This search concerns Ge2CO6 (C222) and its lattice parameter a. The target is 4.8224 Å, with a tolerance of 0.0100 Å. The setting to vary is the pressure, and the runs use PBE in Quantum ESPRESSO. We can run calculations at the following settings only: 0, 2.5, 5 and 7.5 GPa.

We begin with a run at 2.5 GPa. This gives 5.0060 Å. The last value was too high. It is known that pressure usually shortens the lattice parameters. We therefore try 5 GPa. With this setting the result is 4.9196 Å. By a linear estimate, the target lies at about 7.8 GPa. We take the nearest available setting, 7.5 GPa. The result is 4.8182 Å. This value is close enough to 4.8224 Å. The search ends after three runs.